Determination of the biaxial strain in the (0001) plane that gives SiC3 (R3m) a specified minimum direct gap

At which biaxial strain in the (0001) plane does the minimum direct gap of SiC3 (R3m) come to 3.164 eV, within 0.009 eV? Calculations with PBE, performed in Quantum ESPRESSO 7.5, are used to answer this. Structural relaxation was carried out in advance with PBEsol, not with the method used for the values reported here. Calculations are available only at the following settings: -0.75, 0, +0.75 and +1.5 %.

At +0.75 %, the initial run gives 3.127 eV.

This is below the target. As a single run does not show in which direction to move, a second run is made at -0.75 %. It gives 2.986 eV.

The previous change moved away from the target. A run on the other side, at +1.5 %, gives 3.161 eV.

This satisfies the tolerance, and the search is concluded.